Screening crystals of space group P3m1 that contain nitrogen by density of states near the Fermi level

Question: which of the 9 crystals of space group P3m1 that contain nitrogen reaches a density of states near the Fermi level of 0.29 states/eV per atom, within 0.02 states/eV per atom? It is answered by calculating one candidate at a time with TPSS in VASP 6.6.1. All structures come from an earlier relaxation with PBEsol, a different method.

The table gives the known mean atomic mass of the candidates:

| candidate | mean atomic mass (u) |
|---|---|
| TiNbCN | 42 |
| Zr2TaC2N | 67 |
| HfTi2CN2 | 52 |
| HfTiCN | 63 |
| Zr2HfCN2 | 67 |
| HfMoCN | 75 |
| Zr2MoC2N | 53 |
| TiTaCN | 64 |
| TiVCN | 31 |

Earlier results for crystals of space group P3m1 that contain nitrogen show that those with a higher mean atomic mass mostly have a lower density of states near the Fermi level. This guides the choice of the next candidate. Starting with Zr2MoC2N, the result is 0.37 states/eV per atom. The result lies above the target, so TiTaCN, whose mean atomic mass is higher at 64 u, is tried. It gives 0.75 states/eV per atom. The rule of thumb fails for TiTaCN, whose result moved away from the target. Since mean atomic mass does not settle it alone, the search goes on. To bring the value down, Zr2TaC2N is taken next, since its mean atomic mass is higher (67 u). The result is 0.30 states/eV per atom. Since this result meets the target within the tolerance, this crystal is the answer.